# Screening of sheets that contain bismuth for a target minimum direct gap

Question: which of 9 sheets that contain bismuth has a minimum direct gap of 1.377 eV, within 0.030 eV? The minimum direct gap is calculated with revPBE+D3(BJ) in CP2K, one candidate at a time. Earlier calculations give the following values of the mean nearest-neighbour distance for the candidates.

| candidate | form | mean nearest-neighbour distance (Å) |
|---|---|---|
| Bi2Se3 | single layer | 2.8975 |
| Bi2Te3 | single layer | 3.0891 |
| AgBiP2Se6 | single layer | 2.3401 |
| Bi2S3 | single layer | 2.7815 |
| BiIO | single layer | 2.7033 |
| AgBiP2Te6 | single layer | 2.5483 |
| BiSbTe2Se | 3 layers | 3.0065 |
| Bi4Te3Se3 | single layer | 2.9540 |
| Bi4Te3S3 | single layer | 2.8709 |

In earlier results for sheets that contain bismuth, mean nearest-neighbour distance and minimum direct gap mostly move in opposite directions, with a larger mean nearest-neighbour distance corresponding to a smaller minimum direct gap. Candidates are chosen accordingly.

The search begins with Bi4Te3S3, for which the calculated minimum direct gap is 1.438 eV.

Too high. Moving to a larger mean nearest-neighbour distance, Bi2Se3 (2.8975 Å) is calculated next and gives 1.369 eV.

This meets the target within the tolerance, and the search among the crystals ends here.